For 15 crystals that contain zinc, the band gap is calculated successively with LDA in SIESTA until one is found with a value of 1.4 eV, within 0.1 eV. The calculations rest on crystal structures obtained beforehand by relaxation with PBEsol. For all candidates, the mean atomic mass is available beforehand and appears in the table that follows.

| candidate | mean atomic mass (u) |
|---|---|
| MgZn2O3 (P3m1) | 33.84 |
| ZnSnP2 (I-42d) | 61.51 |
| Zr4ZnPt (C2/m) | 104.23 |
| ZnCuO2 (P4/mmm) | 40.23 |
| Cu2ZnSnSe4 (I-42m) | 78.38 |
| ZnCd2HgTe4 (Cm) | 125.15 |
| Zn2Al2O5 (P6_3/mmc) | 29.41 |
| Zn3PbTe4 (P6_3mc) | 114.22 |
| ZnTl3 (Imm2) | 169.63 |
| Zn2GeSnN4 (Pc) | 47.27 |
| Zn2SeS (R3m) | 60.45 |
| Mg3Zn3Cd4Hg2S12 (P31m) | 62.69 |
| ZnAu2SnSe4 (Ama2) | 111.74 |
| ZnPb4Te4Se (R3m) | 148.36 |
| ZrZnO3 (R3c) | 40.92 |

Among crystals that contain zinc, previous calculations indicate that a higher mean atomic mass generally accompanies a smaller band gap. The search is directed accordingly.

The first candidate is ZnSnP2, and its band gap comes out at 0.9 eV.

As the result is too low, ZnCuO2 is chosen next, its mean atomic mass of 40.23 u being lower. It produces 0.0 eV.

The calculation for ZnCuO2 departs from the target rather than approaching it. This indicates that other factors besides the mean atomic mass play a part. The search goes on. As the result is too low, Zn2Al2O5 is chosen next, its mean atomic mass of 29.41 u being lower. It produces 2.3 eV.

A linear estimate from the last two results puts the target near a mean atomic mass of 33.64 u. Of the candidates still available, MgZn2O3, at 33.84 u, is closest, and its calculation yields 1.4 eV.

This crystal thus satisfies the condition of the search, which ends here.